**Tuning the density of states at the Fermi level of FeCoNi (I4mm) through the pressure**

The task is to find the pressure at which FeCoNi (I4mm) has a density of states at the Fermi level of 1.20 states/eV per atom. A deviation of 0.01 states/eV per atom is allowed. Each run uses PBE in VASP. Only a fixed set of settings is available. These are 0, 4, 8, 12 and 16 GPa.

We start at 4 GPa. The result is 1.24 states/eV per atom. We are above the target. With one run, the trend is unknown. The next run is at 12 GPa and gives 1.20 states/eV per atom. This result matches 1.20 states/eV per atom within the tolerance. So the search is complete.